Finding a crystal with a required band gap among crystals with the rock-salt structure

The task is to find, among 14 crystals with the rock-salt structure, a crystal whose band gap is 1.08 eV, allowing a deviation of 0.20 eV. We calculate the candidates one after another with mBJ in VASP. It should be mentioned that the crystal structures were taken from an earlier relaxation with PBEsol.

We already know the mean atomic mass of all candidates. It is listed below.

| candidate | mean atomic mass (u) |
|---|---|
| KH | 20 |
| MgSe | 52 |
| CsH | 67 |
| LiH | 4 |
| ZnO | 41 |
| CsF | 76 |
| RbH | 43 |
| PbTe | 167 |
| BaSe | 108 |
| NaH | 12 |
| NaCl | 29 |
| SrTe | 108 |
| CaO | 28 |
| SrSe | 83 |

Among crystals with the rock-salt structure, a higher mean atomic mass has mostly gone together with a smaller band gap in earlier results. This helps us decide which candidate to try next. We begin with CaO. Its band gap comes out as 5.28 eV. The result lies above the target. We therefore turn to BaSe, which has a higher mean atomic mass of 108 u, and obtain 2.87 eV. From a straight line through the last two results we estimate a mean atomic mass of about 167 u. The best match among the remaining crystals is PbTe (167 u), for which we find 1.09 eV. Its value matches the target of 1.08 eV within the tolerance, so this crystal is the one we sought.